We want to find the pressure at which the change in volume per atom of CaHfO3 (cubic perovskite) reaches -2.4 %, within 0.2 %. We answer this with calculations using PBE in VASP. Only the following settings are possible for the runs: 2, 4, 6 and 8 GPa.

At 8 GPa, the first run gives -4.3 %.

The search started at one end of the range, and the result was too low. That leaves only the settings on one side. I chose 4 GPa for the next run. The result was -2.3 %.

So the target of -2.4 % is met within the tolerance. It took two runs.

An interpolation between the runs puts the exact value of -2.4 % at about 4.20 GPa.